Using PBE+D4 in VASP, we looked for the shear strain between [001] and [110] at which the minimum direct gap of MgO (rock salt) equals 4.51 eV to within 0.02 eV. The settings open to us are 0, +2.25, +4.5 and +6.75 %, and no runs are possible in between.

At 0 %, the first calculation yields 4.69 eV. The first run used the setting at the very end of the range, and its result came out too high. That leaves only the settings on one side of it, so the next run used +4.5 %, which gave 4.50 eV. This meets the tolerance, and the search is finished. If we interpolate between the runs, the value would be exactly 4.51 eV at roughly +4.26 %.